At which biaxial strain in the (001) plane does the band gap of TaNbO5 (Pm) reach 1.60 eV, within 0.03 eV? Calculations with revPBE in GPAW answer this. The structures used here are those relaxed with PBEsol. The accessible settings are limited to -1.2, 0, +1.2 and +2.4 %.

First run: 0 %, with 1.87 eV.

Too high. One run gives no direction, so a second is made at +1.2 %: 1.59 eV.

The result is within the tolerance, so the search stops here, after two runs.